Determination of the pressure at which Sr2ZrPbO6 (Fm-3m) attains a specified band gap

At what pressure does the band gap of Sr2ZrPbO6 (Fm-3m) reach 2.76 eV, within 0.02 eV? Calculations with LDA in SIESTA are used to answer this. The crystal structures had previously been relaxed with r2SCAN. The settings open to calculation are restricted to 0, 2.5, 5 and 7.5 GPa.

Starting at 0 GPa, one obtains 2.43 eV.

The search began at the end of the range. That first value was too low. So the remaining settings all lie on one side. Next comes 2.5 GPa, which gives 2.60 eV.

A straight line through the last two runs reaches the target at about 4.9 GPa. The nearest available setting, 5 GPa, gives 2.76 eV.

That result lies within the tolerance, and the search is complete.